Which of 8 crystals of the Cu3Au type that contain zirconium has a bulk modulus of 81.45 GPa, within 1.00 GPa? We calculate the bulk modulus for one candidate at a time, using PBE in VASP 6.6.1. We start from values found in earlier calculations. The following table gives the formation energy for each candidate.

```
candidate,formation energy (eV/atom)
ZrZn3,-0.26
CeZr3,0.12
ZrAl3,-0.47
ZrIr3,-0.74
YZr3,0.13
Zr3Al,-0.30
Zr3Hf,0.04
ScZr3,0.03
```

For crystals of the Cu3Au type that contain zirconium, earlier results suggest a pattern. Where the formation energy is higher, the bulk modulus is mostly lower. We let this guide the search.

The search opens with Zr3Al, whose bulk modulus turns out to be 99.86 GPa.

That is too high, so next we pick a crystal with a higher formation energy: ZrZn3, at -0.26 eV/atom. It gives 95.57 GPa.

The value is above the target. We therefore choose ScZr3, which has a higher formation energy of 0.03 eV/atom, and obtain 81.16 GPa.

ScZr3 gives 81.16 GPa, and the target is met. In all, three runs were needed.